Among 12 crystals that contain beryllium, the aim was to find one whose formation energy is -0.7027 eV/atom, give or take 0.0800 eV/atom. Each candidate was calculated in turn with MACE-MPA-0, using MACE. From earlier calculations, the mean nearest-neighbour distance of each candidate is as follows:

```
candidate   structure  mean nearest-neighbour distance (Å)
BeSnPb2Te4       P2/m                                2.904
CrBeN2       P6_3/mmc                                1.918
BeGeN2          I-42d                                1.809
BeOs2Si       Heusler                                2.487
Be3CdTe3Se       Pmm2                                2.426
Zn3BeO4            Cm                                1.828
MgBeHgS3         P3m1                                2.303
Be3PbO4         P-62c                                1.733
ZnBeCd2Se4         Pm                                2.421
BeAl2O4        P2_1/m                                1.719
Be2CdHgS4        P3m1                                2.229
LiBeAs         P4/nmm                                2.443
```

I chose candidates with one trend in mind: in earlier results for crystals that contain beryllium, those with a larger mean nearest-neighbour distance tend to have a higher formation energy. First up was Be3CdTe3Se, at -0.4483 eV/atom. Too high, so I moved to a crystal with a smaller mean nearest-neighbour distance, namely MgBeHgS3 (2.303 Å), which gave -0.7493 eV/atom. With -0.7493 eV/atom, MgBeHgS3 is within range of -0.7027 eV/atom, which ended the search after two runs.